Selecting among films that contain chlorine by ionisation energy

This section identifies which of 9 films that contain chlorine reaches an ionisation energy of 5.44 eV to within 0.07 eV. Each candidate is calculated in turn with HSE06@PBE in GPAW 26.7.0. The calculations start from structures previously relaxed with PBEsol.

Values of band gap for all candidates, known from earlier calculations, are collected in the table below.

```
candidate,crystal structure,film,band gap (eV)
K2BrCl(11-20),R-3m,6.8 Å,5.0
RbCl(110),CsCl type,11.0 Å,5.5
CaCl2(001),–,"10 Å, Ca at the surface",6.4
Sr2CN2Cl2(100),C2/m,9.5 Å,4.5
NaClO4(001),Cmcm,14.2 Å,7.6
GaCl2(001),Pnna,9.5 Å,4.9
SrCl2(111),fluorite,4.0 Å,6.4
LiCl(001),rock salt,15.4 Å,7.1
NaCl(110),rock salt,15.8 Å,5.7
```

The choice of candidates follows a trend from earlier results for films that contain chlorine: a larger band gap mostly comes with a higher ionisation energy.

1. As the first candidate, LiCl(001) has an ionisation energy of 8.02 eV.
2. This is above the target, so a crystal with a smaller band gap is next: Sr2CN2Cl2(100), with 4.5 eV. It gives 5.47 eV.

The search is thus complete after two runs, with this crystal as the result.